Matching a wanted transverse speed of sound within crystals with the fluorite structure: a computational search

We search 17 crystals with the fluorite structure for one with a transverse speed of sound of 4.53 km/s (to within 0.10 km/s), calculating candidates one by one with PBEsol in VASP. For each candidate, the mean nearest-neighbour distance is already known from earlier calculations:

```
candidate  mean nearest-neighbour distance (Å)
SrBr2                                     3.17
TiBr2                                     2.82
IrSn2                                     2.75
ZrO2                                      2.19
PbBr2                                     3.15
CaF2                                      2.35
SrH2                                      2.51
CeO2                                      2.34
NiGe2                                     2.45
BaF2                                      2.68
SrF2                                      2.50
TiF2                                      2.21
VH2                                       1.80
CoAg2                                     2.55
PbF2                                      2.55
TiCl2                                     2.65
PtSn2                                     2.80
```

Earlier results for crystals with the fluorite structure show that those with a larger mean nearest-neighbour distance mostly have a lower transverse speed of sound, which guides our choice among them.

1. Our first calculation, for CoAg2, yields 1.05 km/s.
2. Since the value falls short, we try VH2, whose mean nearest-neighbour distance is smaller at 1.80 Å. It gives 4.49 km/s.

This crystal is the one we were looking for, and the search ends here after two runs.